The task: find one of 13 crystals that contain strontium whose formation energy is -0.74 eV/atom, within 0.10 eV/atom. We calculate candidates one by one with PBE in VASP 6.6.1. For each candidate, earlier calculations provide the mean nearest-neighbour distance. We list these values below.

| candidate | structure | mean nearest-neighbour distance (Å) |
|---|---|---|
| Sr2ZrHfO6 | Pmma | 2.18 |
| Sr2MgNb2PbO9 | P-3m1 | 2.15 |
| SrCu2SnSe4 | Ama2 | 2.57 |
| Sr2MnRePb4 | I-4m2 | 3.04 |
| BaSrTaInO6 | I4/mmm | 2.19 |
| SrLi2MgP2O8 | P-3 | 1.74 |
| BaSrHfTiO6 | Pmm2 | 2.13 |
| Sr2Pb2Bi2AsCl3 | Cm | 2.99 |
| SrAgAsS3 | Cc | 2.44 |
| Sr2CaTi2O7 | I4mm | 2.10 |
| BaSrHf2O6 | Cmcm | 2.22 |
| Sr2MgMoO6 | I4/m | 2.08 |
| Ba2SrHf4SnO12 | I4/mmm | 2.25 |

For crystals that contain strontium, earlier results link the two properties: when the mean nearest-neighbour distance is larger, the formation energy is mostly higher. We choose candidates with this in mind.

The search begins with Sr2MnRePb4, at a formation energy of 0.16 eV/atom. We need a lower value, so we move to a smaller mean nearest-neighbour distance. SrCu2SnSe4 has 2.57 Å and gives -0.71 eV/atom. This crystal meets the target. No further calculation is needed.